# Crystals that contain oxygen: search for a crystal with the required minimum direct gap

The task was to find which of 12 crystals that contain oxygen has a minimum direct gap of 3.3 eV, within 0.2 eV. The minimum direct gap was calculated for one candidate at a time with G0W0@LDA in ABINIT 10.8.3. The geometries used were taken from prior relaxations with PBE+D3(BJ). For all candidates, the mean atomic mass was available beforehand, as listed below.

| candidate | structure | mean atomic mass (u) |
|---|---|---|
| ZnO | wurtzite | 40.69 |
| BiBrO | P4/nmm | 101.63 |
| GeO2 | rutile | 34.88 |
| GeO2 | P-3m1 | 34.88 |
| BiIO | P4/nmm | 117.29 |
| CaH2O2 | P-3m1 | 14.82 |
| MgTiO3 | P4mm | 24.03 |
| MgH2O2 | P-3m1 | 11.66 |
| MgGeO3 | P4mm | 28.99 |
| ZrO2 | CdI2 type | 41.07 |
| MgZrO3 | P4mm | 32.71 |
| ZnO | P6_3/mmc | 40.69 |

The candidates were ordered using a trend found in earlier results for crystals that contain oxygen: those with a higher mean atomic mass mostly had a smaller minimum direct gap.

A first calculation for ZnO (P6_3/mmc) returned 2.2 eV.

Too low. The next candidate, CaH2O2, had a lower mean atomic mass (14.82 u) and gave 7.0 eV.

Since the value exceeded the target, GeO2 (rutile) was chosen for its higher mean atomic mass of 34.88 u. The result was 3.4 eV.

This crystal fulfilled the target, 3.3 eV, and the search ended after three runs.